At which pressure does the lattice parameter c of ZrRuBi (P-62m) come to 4.21 Å, within 0.01 Å? Calculations with PBEsol in VASP are used to answer this. The available settings are limited to 0, 2, 4, 6 and 8 GPa.

The first run, at 0 GPa, gives 4.28 Å. The last result is too high. Given that pressure usually shortens the lattice parameters, the search moves to 4 GPa. This setting yields 4.24 Å. The last step went the right way but not far enough, so the next run is at 8 GPa. It gives 4.21 Å. This run is within the tolerance. No further settings are tried.